**A search for a target ionisation energy of SiSn (zinc blende) by adjusting the thickness of a hydrogen-capped film with (110) faces**

Using PBE in SIESTA, we search for the thickness of a hydrogen-capped film with (110) faces that gives SiSn (zinc blende) an ionisation energy of 4.500 eV, within 0.010 eV. The choice is limited to 6.4, 8.5, 10.6 and 12.7 Å, because runs were possible only at these settings.

At 10.6 Å, the first calculation gives 4.533 eV.

This is too high, and one run does not show which way to go, so a second run is made at 6.4 Å. It gives 4.719 eV.

This moved away from the target, so we go to the other side, to 12.7 Å, which gives 4.495 eV.

The result lies close enough to 4.500 eV to count as a match, and the search stopped here.

All of these runs are collected in the following table in the order they were carried out.

| thickness (Å) | ionisation energy (eV) |
|---|---|
| 10.6 | 4.533 |
| 6.4 | 4.719 |
| 12.7 | 4.495 |